**Looking through crystals that contain potassium for a given maximum zone-centre phonon frequency without LO shift**

Here 12 crystals that contain potassium are checked one at a time for a maximum zone-centre phonon frequency without LO shift of 693 cm⁻¹, to within 30 cm⁻¹, using SevenNet-0 in SevenNet. From earlier calculations, we already know the volume per atom of every candidate. The table lists them.

```
candidate             volume per atom (Å³)
KInPt (half-Heusler)                27.909
KGaO2 (P6_3/mmc)                    14.558
K2TaNbO6 (P4/mmm)                   13.227
KTl2Bi (Heusler)                    34.067
K5AuCS (R3m)                        40.487
K2Au2I3F3 (Fmm2)                    34.755
KTeCN (Pbcm)                        25.800
KPbAs (P4_2/mmc)                    35.292
KScCuO3 (Imm2)                      12.627
KLaTi2O6 (Pmm2)                     12.365
KNb2BiO6 (I-42m)                    13.412
KLiBi2O6 (R3m)                      15.660
```

For crystals that contain potassium, the volume per atom and the maximum zone-centre phonon frequency without LO shift have mostly moved in opposite directions in earlier results. So we pick candidates with that in mind.

The search opens with K2Au2I3F3, whose maximum zone-centre phonon frequency without LO shift is 453 cm⁻¹. The last result sits below the target. Next comes KInPt, with its smaller volume per atom of 27.909 Å³, and it gives 157 cm⁻¹. This time the volume per atom misled, and the result for KInPt moved away from the target. The search goes on. Since the result is too low, we turn to KLiBi2O6, which has a smaller volume per atom (15.660 Å³). It gives 559 cm⁻¹. Since the result is too low, we turn to KLaTi2O6, which has a smaller volume per atom (12.365 Å³). It gives 686 cm⁻¹. That matches 693 cm⁻¹ within the tolerance, so this is our crystal.